For Al2Cu2Au3Pd2 (P3m1), which strain along [0001] under uniaxial stress gives a volume per atom of 15.35 Å³, within 0.01 Å³? We answer this with calculations in SevenNet 0.13.0, using SevenNet-0. Runs are possible at -0.75, 0, +0.75 and +1.5 % and at no other settings.

A first calculation at 0 % yields 15.32 Å³. As things stand the result is too low. We know that stretching a crystal usually gives it more volume, and this points towards +1.5 %. That setting gives 15.38 Å³. Drawing a straight line through the last two results, we expect the target at about +0.75 %. The nearest setting we can use is +0.75 %. It gives 15.35 Å³. Since this is close enough to 15.35 Å³, the search ends at this point.